A search was made among 10 crystals that contain lithium for a transverse speed of sound of 3.24 km/s, within 0.06 km/s, with each candidate calculated in turn using PET-OMat-S in UPET.

Earlier calculations had already provided the mean nearest-neighbour distance for each candidate, as shown below.

```
candidate,structure,mean nearest-neighbour distance (Å)
LiTaO3,R3c,1.9557
LiAlAg2,Heusler,2.7442
Li4Ga4Si3Ge,P-43m,2.5489
LiGaSi,half-Heusler,2.5447
Li4Mg3Bi,Im-3m,2.9835
Li2AlGaTe4,I-4,2.6823
Li6VBr8,Fm-3m,2.7057
Li18Ga5Si3,P3m1,2.5650
Li4Pt,Im-3m,2.5162
LiAl2Rh,Heusler,2.6111
```

For crystals that contain lithium, previous results indicated that the mean nearest-neighbour distance and the transverse speed of sound mostly moved in opposite directions, those with a larger mean nearest-neighbour distance having a lower transverse speed of sound. This informed the selection.

For Li6VBr8, the first candidate, the calculated transverse speed of sound was 1.93 km/s.

To raise the result, a candidate with a smaller mean nearest-neighbour distance was selected, namely LiTaO3 (1.9557 Å). It gave 3.43 km/s.

As the value exceeded the target, the next candidate was LiGaSi, whose mean nearest-neighbour distance was larger at 2.5447 Å. The result was 3.72 km/s.

Against the expected tendency, LiGaSi gave a value further from the target, so the mean nearest-neighbour distance could not account for everything. Being too high, the result led to the choice of LiAl2Rh, a crystal with a larger mean nearest-neighbour distance of 2.6111 Å, which yielded 3.21 km/s.

This result identified the crystal that had been sought, after four runs.